Biaxial strain in the (100) plane needed for LiH2ClO (Cmcm) to reach a target mean nearest-neighbour distance

For LiH2ClO (Cmcm), the biaxial strain in the (100) plane was sought at which the mean nearest-neighbour distance equalled 1.4387 Å to within 0.0007 Å. All runs used PBE in the unnamed plane-wave code. Only the settings -0.75, 0, +0.75 and +1.5 % were available for runs.

At 0 %, the initial run yielded 1.4426 Å.

The last result was too high. The next setting, -0.75 %, was chosen on the side indicated by the fact that stretching a crystal usually moves its atoms apart. It gave 1.4382 Å.

This satisfied the target value, 1.4387 Å, within the tolerance. The search was stopped after two runs.